The task is to find, among 12 films that contain lead, a crystal whose electron affinity is 3.093 eV. A deviation of 0.060 eV is allowed. The calculations use PBE in VASP, one crystal after another.

The table lists the band gap for each candidate. These values come from earlier calculations.

| candidate | crystal structure | film | band gap (eV) |
|---|---|---|---|
| MgPbSeS(11-20) | R3m | 8.1 Å | 1.937 |
| HfAl2PbO6(11-20) | P-3m1 | 3.5 Å | 2.658 |
| SnPb4S5(100) | I4/mmm | 4.2 Å | 1.627 |
| Sn2Pb3S5(010) | C2/m | 8.4 Å | 1.149 |
| PbSbBrO2(100) | I4mm | 3.9 Å | 2.581 |
| Pb3SeS2(110) | I4/mmm | 9.1 Å | 0.871 |
| BaPbSeS(11-20) | R3m | 9.0 Å | 1.956 |
| MgBe2Pb2S5(100) | C2/m | 6.4 Å | 0.770 |
| Pb2TeS(11-20) | R-3m | 8.9 Å | 1.228 |
| YPbPS(110) | P4/mmm | 5.8 Å | 0.327 |
| SnPbO2(110) | Imma | 7.9 Å | 1.417 |
| Pb2O3(010) | P2_1/c | 11.5 Å | 0.888 |

To choose, we look at earlier results for films that contain lead. There, a smaller electron affinity mostly goes with a larger band gap.

For Pb2TeS(11-20), the first candidate, we get 3.527 eV. We are too high. A crystal with a larger band gap should help. SnPb4S5(100) has 1.627 eV and gives 3.123 eV. This crystal meets the target of 3.093 eV. We stop after two runs.